We wanted to find the biaxial strain in the (010) plane at which ZrTi3O8 (P2/m) had a volume per atom of 10.731 Å³, give or take 0.020 Å³. For that we ran r2SCAN in the unnamed plane-wave code. Only the settings -3, -2, -1 and 0 % are admissible for the calculations.

We opened with a run at 0 %. It returned 11.001 Å³. Since stretching a crystal usually gives it more volume, and our value was too high, we went to -2 % next. It came out at 10.721 Å³. This result was close enough to the target of 10.731 Å³, and the search ended after two runs.